For Rb2Se (antifluorite), the share of Se replaced by Te is varied until the calculated entropy at 298 K equals 54.5 J/(K·mol of atoms) within 0.1 J/(K·mol of atoms). All runs use PET-OMAD-S in UPET 0.3.1. Calculations are available only at the settings 0, 33.3, 66.7 and 100 %.

At 100 %, the first calculation yields 55.5 J/(K·mol of atoms). First run: extreme setting, value too high. Only the settings on one side remain, so 33.3 % comes next. Result: 53.7 J/(K·mol of atoms).

A straight line fitted to the previous two runs crosses the target at about 63 %. The next calculation uses the closest available setting, 66.7 %, and yields 54.4 J/(K·mol of atoms). The result falls within the tolerance, which ends the search after three runs.